PBE calculations in VASP are used to find the pressure at which the mean nearest-neighbour distance of Cd2TeSe (P-6m2) equals 2.93 Å to within 0.01 Å. Runs are available at 0, 1.5, 3, 4.5 and 6 GPa and at no other settings.

Starting at 0 GPa, we get a result of 2.96 Å. The value obtained so far is too high. Since pressure usually brings the atoms closer together, the next run uses 3 GPa, which gives 2.91 Å. At 1.5 GPa, the available setting closest to the linear estimate of 1.8 GPa from the last two runs, the result is 2.93 Å. The result is close enough to the target of 2.93 Å, and no further runs are needed.